## Young's modulus across crystals that contain phosphorus

Goal: find, among 13 crystals that contain phosphorus, a crystal whose Young's modulus is 96.24 GPa within 2.00 GPa. Calculations use PET-OMAD-S+D3(BJ) in UPET, one candidate at a time. Earlier calculations already give the volume per atom of every candidate, listed below.

```
candidate,volume per atom (Å³)
Ga6SbAsP4 (Cm),21.1
AlGeP (P3m1),20.7
Al4As3P (P-43m),21.6
AlGa3B4P4N4 (P-6m2),14.0
InPS4 (I-4),22.1
In6Sb2AsP3 (P31m),27.8
Al4AsP3 (P-43m),20.5
AlIn2P3 (P3m1),23.0
AlIn2AsP2 (P3m1),23.8
In3AsP2 (Imm2),25.5
AlB5P6 (P-6m2),16.4
AlGa2As2P (P3m1),21.3
In6SbAs3P2 (P31m),27.3
```

For crystals that contain phosphorus, past results show a larger volume per atom usually together with a lower Young's modulus. Candidates are picked accordingly.

1. The search starts with AlGeP, whose Young's modulus comes out at 107.11 GPa.
2. Too high. Next is InPS4, which has a larger volume per atom (22.1 Å³), giving 46.96 GPa.
3. The linear estimate from the last two results is a volume per atom of about 21.0 Å³. Of the crystals left, Ga6SbAsP4, at 21.1 Å³, is nearest, and it gives 107.17 GPa.
4. The two most recent results, joined by a straight line, point to a volume per atom of roughly 21.3 Å³. AlGa2As2P, with 21.3 Å³, is the nearest remaining candidate, and its calculation gave 99.05 GPa.
5. With the value too high, Al4As3P comes next for its larger volume per atom of 21.6 Å³, and it gives 95.81 GPa.

This is the crystal we were looking for, so the search stops here.